Which strain along [100] under uniaxial stress gives Co3Cu3Sn2 (Pmm2) the maximum atomic spin moment we want?

The task is to find the strain along [100] under uniaxial stress at which Co3Cu3Sn2 (Pmm2) has a maximum atomic spin moment of 1.053 μB, within 0.006 μB, using PBEsol calculations in VASP 6.6.1. Runs are possible at -2.4, -1.2, 0, +1.2 and +2.4 %, and at no other settings.

Starting at 0 %, the calculation gives 1.007 μB. The value is below the target. With a single point the direction is unclear, so the next run is at +2.4 %, giving 1.057 μB. That is within the tolerance, so the search ends after two runs. Interpolated between the calculated points, the setting for exactly 1.053 μB comes to about +2.21 %.